Search over the pressure for BaSnO3 (cubic perovskite), target transverse speed of sound 3.98 km/s, tolerance 0.02 km/s. Method PET-OMAD-S, program UPET 0.3.1. The calculations can be done at 0, 5, 10 and 20 GPa and at no other settings.

Starting at 0 GPa, the result is 3.63 km/s. The starting setting was the end of the available range, and its value was too low. The search can move in one direction only. Next: 10 GPa, giving 3.82 km/s. A straight line through the last two runs reaches the target at about 18.4 GPa. Nearest available setting 20 GPa: 3.99 km/s. That meets the target 3.98 km/s within tolerance. Search stopped after three runs.